Among 10 crystals that contain hafnium, which one has a Drude plasma energy of 4.12 eV, to within 0.09 eV? Candidates are calculated one after the other with PBEsol in VASP 6.6.1.

For all candidates, the volume per atom has already been calculated. The values are collected below.

| candidate | volume per atom (Å³) |
|---|---|
| HfCo2Si2 (I4/mmm) | 12.958 |
| Zr2HfCN2 (I4/mmm) | 11.956 |
| Sc2HfN3 (Immm) | 11.189 |
| HfTaN2 (R3m) | 13.707 |
| HfW2C3 (P-3m1) | 10.798 |
| HfNbC2 (R-3m) | 11.550 |
| HfTi2N3 (Immm) | 10.070 |
| HfPtRuSi2 (I-4m2) | 15.209 |
| Hf2InC (R-3m) | 17.164 |
| HfTaNbC3 (I4mm) | 11.346 |

Among crystals that contain hafnium, a larger volume per atom has mostly been found together with a lower Drude plasma energy in earlier results, and the search is directed accordingly.

For HfNbC2, the first crystal considered, the calculation gives 5.73 eV.

Being above the target, this result points to a crystal with a larger volume per atom. HfPtRuSi2, whose volume per atom is 15.209 Å³, gives 5.01 eV.

The value lies above the target. The search therefore moves to Hf2InC, whose volume per atom of 17.164 Å³ is larger, and obtains 4.14 eV.

This crystal meets the criterion, and no further candidates need to be examined.